Finding the biaxial strain in the (0001) plane that gives NaSrP (P-62m) its desired minimum direct gap

Calculations with HSE06@PBE, performed in GPAW 26.7.0, are used to locate the biaxial strain in the (0001) plane at which NaSrP (P-62m) has a minimum direct gap of 2.045 eV, within 0.010 eV. The atomic positions and cell shapes come from a prior relaxation at the PBE level. Calculations are available only at the following settings: -1, -0.5, 0, +0.5 and +1 %.

The first run, at 0 %, gives 1.995 eV. Too low, then, though one run cannot tell which way to adjust. A second run at +1 % produces 1.868 eV. A straight line through the previous two results meets the target at approximately -0.39 %. Running at the nearest available setting, -0.5 %, gives 2.050 eV. That is close enough to the target of 2.045 eV, so the search stops after three runs.